Search among crystals of two elements for a target longitudinal speed of sound

Candidates: 11 crystals of two elements. Target: a longitudinal speed of sound of 6.93 km/s, within 0.20 km/s. Method PET-OMAD-S, code UPET 0.3.1, one candidate per run. The table lists the volume per atom of every candidate, taken from earlier calculations.

| candidate | volume per atom (Å³) |
|---|---|
| NbSi2 (P6_422) | 14.403 |
| Rh2O3 (R-3c) | 10.414 |
| NbMo3 (Cmmm) | 15.813 |
| La2Bi (I4/mmm) | 33.052 |
| SrBr2 (fluorite) | 32.483 |
| RuSb4 (P-1) | 25.116 |
| SrTl (CsCl type) | 32.669 |
| TaV3 (Fm-3m) | 14.144 |
| Li7Sn2 (Cmmm) | 17.205 |
| NbMo2 (Fmmm) | 15.979 |
| InBi (P4/mmm) | 28.411 |

In earlier results for crystals of two elements, the longitudinal speed of sound is mostly lower when the volume per atom is larger. This is used to choose the next candidate.

Starting with SrTl gives a longitudinal speed of sound of 2.37 km/s.

To bring the value up, TaV3 is taken next, with a smaller volume per atom of 14.144 Å³. It gives 4.28 km/s.

This is too low, so the next candidate has a smaller volume per atom: Rh2O3, with 10.414 Å³. It gives 6.89 km/s.

It matches the target of 6.93 km/s. Search complete after three runs.